Calculations with HSE06 in VASP 6.6.1 were run on one candidate at a time to find which of 10 films that contain hafnium had an ionisation energy of 7.00 eV, within 0.20 eV. The geometries had been relaxed with a different method, PBE, prior to these calculations. Earlier calculations had already given band gap for every candidate. These values are listed below.

| candidate | crystal structure | film | band gap (eV) |
|---|---|---|---|
| HfAl2PbO6(11-20) | P-3m1 | 7.0 Å | 2.86 |
| ZrHfTi2O8(100) | I-4m2 | 10.2 Å | 4.54 |
| Zr3Hf2O10(100) | – | 9 Å, Hf at the surface | 4.49 |
| HfSiO4(110) | F-43m | 5.9 Å | 6.13 |
| HfSi2O6(001) | – | 8 Å, Hf at the surface | 2.15 |
| ZrHfO4(100) | Cmmm | 10.3 Å | 4.16 |
| HfSiTe4(110) | Cmc2_1 | 3.8 Å | 2.16 |
| HfO2(001) | I4_1/amd | 7.9 Å | 5.23 |
| HfC(110) | zinc blende | 3.6 Å | 1.29 |
| HfPbS3(010) | Pnma | 7.6 Å | 2.72 |

In earlier results for films that contain hafnium, a higher ionisation energy was mostly found where the band gap was larger. This trend guided the search. The first candidate was HfSiO4(110), with an ionisation energy of 8.90 eV. To bring the value down toward the target, Zr3Hf2O10(100) was taken next for its smaller band gap of 4.49 eV. The result was 6.14 eV. The last two results, joined by a straight line, suggested a band gap of about 5.00 eV. The next run was therefore for HfO2(001), at 5.23 eV, and gave 6.95 eV. The tolerance was met with this crystal, and the search ended.